The question addressed was which of 10 crystals of three elements attains an elastic constant C44 of 10.8 GPa, within 2.0 GPa. The elastic constant C44 was calculated successively for single candidates, using PET-OMAD-S with UPET.

Values of mean nearest-neighbour distance from earlier calculations are collected below for all candidates.

```
candidate  structure  mean nearest-neighbour distance (Å)
RbCu4S3       P4/mmm                                2.433
Pd2TeSe        P-6m2                                2.700
Ga7Sb6As         R3m                                2.601
Zn2SeS        P4/mmm                                2.572
CsLuS2          R-3m                                2.880
MgSnO3           R-3                                2.044
Li3NbS4        P-43m                                2.359
Hg4Te3Se         R3m                                2.758
AlGa4P5        I-4m2                                2.357
Hf3CN2        I4/mmm                                2.251
```

The selection is guided by earlier results for crystals of three elements, in which a larger mean nearest-neighbour distance mostly went with a lower elastic constant C44.

The search was started with Ga7Sb6As. Its elastic constant C44 was found to be 23.9 GPa. A result above the target was obtained, so Pd2TeSe was selected, having a larger mean nearest-neighbour distance of 2.700 Å. The calculation gave 9.6 GPa. The target of 10.8 GPa is thus met within the tolerance, and the search is concluded after two runs.